Screening of crystals that contain hydrogen for a target minimum direct gap

This search looked for a crystal among 13 crystals that contain hydrogen with a minimum direct gap of 1.191 eV, within 0.100 eV. The minimum direct gap was computed one candidate at a time, with PBEsol in GPAW 26.7.0.

From earlier calculations, the formation energy of every candidate was already known. These values are listed below.

```
candidate      structure  formation energy (eV/atom)
Li2PdH4           I4/mmm                     -0.3415
K4HI3             P4/mmm                     -1.2294
Ca2MgAs2H4O10        P-1                     -1.9069
CaMgFeH6           F-43m                     -0.4795
BaH2              rutile                     -0.3415
KCdHCO3            P-6m2                     -1.2364
CsKSnH6O6             R3                     -1.4000
Ca2MgBi2H4O10        P-1                     -1.6062
ZnH8Br2N4           C2/m                     -0.4385
Li2TiZnH8            P-1                     -0.2092
MgZnTl2H6          Fm-3m                      0.1591
CdSnH2O4              Pm                     -1.3625
MgGeH6               R-3                      0.1648
```

Earlier results showed a trend for crystals that contain hydrogen: those with a higher formation energy mostly had a smaller minimum direct gap. This guided which candidate was tried. I started with MgGeH6, which gave 0.524 eV. The value was too low. The next candidate therefore had a lower formation energy: Li2TiZnH8, with -0.2092 eV/atom, which gave 1.184 eV. Since this was close enough to 1.191 eV, this crystal was the one looked for and the search ended after two runs.